I had 12 crystals that contain tantalum and wanted one with a formation energy of -1.236 eV/atom, give or take 0.100 eV/atom. Using PBE in VASP, I calculated the formation energy for one candidate after another.

For each candidate, the mean nearest-neighbour distance is known from earlier calculations. Here are the values.

| candidate | structure | mean nearest-neighbour distance (Å) |
|---|---|---|
| BaTa2Nb2O11 | R-3m | 1.939 |
| TaBi3O7 | P-1 | 2.088 |
| Ta3Nb2C5 | C2/m | 2.230 |
| TiTaN2O | Fmmm | 2.031 |
| TiTaAl9Ni | Fmm2 | 2.692 |
| TaTeS | F-43m | 2.595 |
| TiTaWC3 | I4mm | 2.143 |
| Ta3IrO8 | P2/m | 2.001 |
| TaVN2 | Imm2 | 2.127 |
| TaAl7CuW2 | Cm | 2.645 |
| HfTa2Nb4N7 | C2/m | 2.185 |
| Ta3VO10 | Pm | 1.887 |

For crystals that contain tantalum, earlier results show a clear tendency: a larger mean nearest-neighbour distance mostly comes with a higher formation energy. I let this guide the choice. The search opens with TaTeS, whose formation energy turns out to be -0.653 eV/atom. Since the value is too high, I chose Ta3Nb2C5, with a mean nearest-neighbour distance of 2.230 Å, which is smaller. The result is -0.641 eV/atom. With Ta3Nb2C5, the value went the wrong way despite the rule of thumb. Clearly the mean nearest-neighbour distance is not the whole story, and the search continues. Since the value is too high, I chose TaBi3O7, with a mean nearest-neighbour distance of 2.088 Å, which is smaller. The result is -1.797 eV/atom. Fitting a straight line to the last two results suggests a mean nearest-neighbour distance of about 2.157 Å. The nearest remaining candidate, TiTaWC3 with 2.143 Å, gives -0.516 eV/atom. The linear estimate from the last two results is a mean nearest-neighbour distance of about 2.112 Å. TaVN2, with 2.127 Å, is nearest among those left and gives -1.137 eV/atom. That meets the target of -1.236 eV/atom, so this crystal is the one.